# Search among crystals that contain sulfur for a target Young's modulus

Target: Young's modulus of 34.0 GPa (tolerance 2.0 GPa). Candidates: 9 crystals that contain sulfur. Method: PET-MAD-S 1.6, UPET, one candidate per run.

Table: volume per atom per candidate, from earlier calculations.

| candidate | structure | volume per atom (Å³) |
|---|---|---|
| Hg2SeS | P-4m2 | 27.93 |
| Ba2SeS3 | P1 | 30.77 |
| MgCdHg2S4 | Pmm2 | 25.05 |
| Mg4Te2SeS | Pm | 28.75 |
| Ga2CuSbS2 | I-4m2 | 21.94 |
| MgHg3S4 | Amm2 | 25.26 |
| BeHgS2 | P4/mmm | 17.53 |
| Na2LiBi3S6 | P2/m | 22.36 |
| Ge2SnS3 | P-3m1 | 21.48 |

Earlier results for crystals that contain sulfur show that those with a larger volume per atom mostly have a lower Young's modulus. This guides the choice of candidates. First calculated: MgHg3S4, with a Young's modulus of 38.3 GPa. This is too high, so a crystal with a larger volume per atom is next: Hg2SeS, with 27.93 Å³. It gives 36.5 GPa. Too high. Next candidate with a larger volume per atom: Mg4Te2SeS (28.75 Å³), result 39.8 GPa. Mg4Te2SeS does not follow the rule of thumb: its result lies further from the target. Volume per atom alone does not determine the outcome. Since the value is above the target, Ba2SeS3 is chosen for its larger volume per atom (30.77 Å³). Result: 34.9 GPa. This crystal is the one that was looked for.